Search over share of In replaced by Sc for InN (rock salt). Goal: Debye temperature = 743.9 K within 20.0 K. Runs: PET-MAD-S 1.6, UPET 0.3.1. Runs are available only at 0, 25, 50, 75 and 100 %.

Initial setting 25 %, result 553.9 K. Too low. One run does not show the direction, so a second run at 50 %: 632.7 K. Estimate by straight line: 85 %. Next run at 75 %: 746.1 K. That meets the tolerance. No further runs needed.

The runs so far are listed below in chronological order.

```
share replaced (%)  elastic Debye temperature (K)
25                                          553.9
50                                          632.7
75                                          746.1
```